Which of 12 crystals that contain bismuth has a formation energy of -0.7725 eV/atom, within 0.0700 eV/atom? The formation energy is calculated for one candidate at a time with MACE-MPA-0 in MACE 0.3.16.

For each candidate, the volume per atom has already been calculated. These values are as follows.

| candidate | volume per atom (Å³) |
|---|---|
| CsLi6BiO6 (R-3m) | 11.79 |
| KTi2BiSe6 (P4/mmm) | 25.55 |
| AuPdSn4Bi4 (P222_1) | 27.62 |
| AuPdSn6Bi2 (C2) | 26.60 |
| BiSbSe4 (Cmmm) | 30.87 |
| GeBiSbSe4 (I-4m2) | 27.22 |
| Hf4BiAsP2 (P-6m2) | 20.09 |
| BaCaYBiO6 (F-43m) | 16.08 |
| Ba4Bi3 (I-43d) | 45.97 |
| Bi4SbBrO4 (C2/m) | 20.51 |
| In3Pd8Bi (P-6m2) | 17.75 |
| YbBiSb (Amm2) | 29.94 |

In earlier results for crystals that contain bismuth, the volume per atom and the formation energy mostly rise together, so that a larger volume per atom tends to accompany a higher formation energy. This informs the choice of candidate.

1. The first result, for GeBiSbSe4, is -0.1985 eV/atom.
2. Being too high, the last result points to a smaller volume per atom. Hf4BiAsP2, with 20.09 Å³, is calculated next and gives -1.0004 eV/atom.
3. A straight line through the last two results puts the target at a volume per atom of about 22.12 Å³. Of the remaining candidates, Bi4SbBrO4 comes closest (20.51 Å³), and it gives -1.0130 eV/atom.
4. Bi4SbBrO4 does not follow the expected trend: its result lies further from the target. This shows that volume per atom is not all that counts. The search continues. Being too low, the last result points to a larger volume per atom. KTi2BiSe6, with 25.55 Å³, is calculated next and gives -0.7472 eV/atom.

With this result inside the tolerance, the crystal is identified and the search stops.